Question: which biaxial strain in the (110) plane brings the mean nearest-neighbour distance of InTlTe2 (I4/mcm) to 2.987 Å, within 0.001 Å? Method: LDA in VASP. No setting other than -1, 0, +1 and +2 % is open for a run.

The first calculation is done at 0 %. It gives 2.983 Å.

So far the result is too low. Since stretching a crystal usually moves its atoms apart, the search moves to +1 %. The value there is 2.985 Å.

The last two points, joined by a straight line, meet the target at about +2.0 %. The closest setting on offer is +2 %. There the value is 2.988 Å.

This lies close enough to the target of 2.987 Å. The search stops after three runs.